The share of Ga replaced by Al at which GaP (zinc blende) reaches a given band gap

Using G0W0@PBE in VASP 6.6.1, we look for the share of Ga replaced by Al that gives GaP (zinc blende) a band gap of 1.990 eV, within 0.010 eV. All crystal structures were first relaxed with a different method, namely PBEsol, and then used in these calculations. Calculations are available only at the following settings: 0, 25, 50, 75 and 100 %.

The first run, at 75 %, gives 2.201 eV. That lies above the target, but from one point we cannot yet tell the direction. A second run at 25 % gives 2.061 eV.

We moved the right way, though not far enough, and so continue to 0 %, which yields 1.987 eV. That is within the tolerance, and the search stops here. Between the runs, interpolation puts the point where the value is exactly 1.990 eV at about 1.0 %.